Choosing biaxial strain in the (001) plane to set the strain normal to the plane of RbBr (CsCl type)

Question: what biaxial strain in the (001) plane gives RbBr (CsCl type) a strain normal to the plane of 0.599 %, within 0.100 %? The runs below use LDA as implemented in ABINIT 10.8.3. The settings I can compute are limited to -2, -1, +1 and +2 %.

I start at +2 % and obtain −0.955 %. My current result is too low, and a crystal that is stretched in a plane usually gets thinner across it. I therefore chose +1 % and obtained −0.503 %. A straight line through the last two runs reaches the target at about −1.4 %. The nearest available setting is −1 %, which gives 0.550 %. The value is close enough to 0.599 %, so I end the search after three runs.